For Sc2ZnPb (P4/mmm), we search for the strain along [100] under uniaxial stress that gives a mean nearest-neighbour distance of 3.0003 Å, within 0.0005 Å. Each run uses PET-OMat-S in UPET. Only 0, +1.5, +3 and +4.5 % are available as settings for the runs.

Our first run uses 0 % and returns 2.9972 Å. With the value too low, we turn to +1.5 %, because stretching a crystal usually moves its atoms apart. This run gives 3.0002 Å. That is close enough to the target of 3.0003 Å, and the search ends.